### Searching crystals of space group P3m1 for a given bulk modulus

The question addressed here is which of 11 crystals of space group P3m1 reaches a bulk modulus of 140 GPa, allowing a deviation of 7 GPa. Candidates were calculated singly with PBEsol in the unnamed plane-wave code.

The following table lists the mean nearest-neighbour distance of each candidate, taken from earlier calculations.

```
candidate    mean nearest-neighbour distance (Å)
AlIn5Sb3As3                               2.6605
TiMoN                                     2.0649
Al3CoRh                                   2.4541
MgCd5Se3S3                                2.5434
Al6PN5                                    1.9324
AlIn5N6                                   2.0842
Ge7Sn                                     2.4833
Zn5CdTe5Se                                2.6003
AlInP2                                    2.4115
Al2SbAs                                   2.5171
ZrNbN                                     2.2014
```

The selection is guided by earlier results for crystals of space group P3m1: in these, a larger mean nearest-neighbour distance mostly goes with a lower bulk modulus.

1. A first calculation on Al6PN5 yields 160 GPa.
2. As the result exceeds the target, the search moves to a larger mean nearest-neighbour distance. The next candidate, AlIn5N6 (2.0842 Å), yields 143 GPa.

Since the value is within the tolerance, this crystal is identified as the one sought, and no further candidates need to be examined.